For LiC (Immm), we search for the pressure that gives a band gap of 4.44 eV within 0.02 eV. The runs use HSE06@PBE in GPAW. Structural relaxation was done separately, with r2SCAN. Calculations are available only at 0, 2, 4 and 8 GPa.

We start at 0 GPa. This gives 4.67 eV. The search began at an end of the available settings. That result exceeds the target. The next candidate is 2 GPa, on the only side left. It yields 4.57 eV. A straight line through the last two points meets the target near 4.6 GPa. We take 4 GPa, the nearest setting, which gives 4.44 eV. The tolerance is met, and the search ends here.